# Strain along [1-100] under uniaxial stress and the mean nearest-neighbour distance of Ti3Co3Si2Ge (P-6): locating a target value

We want the mean nearest-neighbour distance of Ti3Co3Si2Ge (P-6) to be 2.3843 Å, within 0.0008 Å. The question is which strain along [1-100] under uniaxial stress gives this. Calculations with LDA in SIESTA 5.4.2 answer it. A calculation is possible at -2.4, -1.2, 0, +1.2 and +2.4 %, but at no other setting.

The first setting is -1.2 %. The value there is 2.3714 Å. We have a value that is too low. It is known that stretching a crystal usually moves its atoms apart. This points to 0 % as the next setting. That run gives 2.3792 Å. The last two runs define a straight line. On it, the target lies at roughly +0.8 %. The closest setting we can use is +1.2 %, which gives 2.3827 Å. The last step went the right way, but not far enough. So the next run is at +2.4 %, further on. It gives 2.3847 Å. That is within the tolerance, and no further run is needed. If we interpolate between the runs, the value 2.3843 Å lies at about +2.16 %.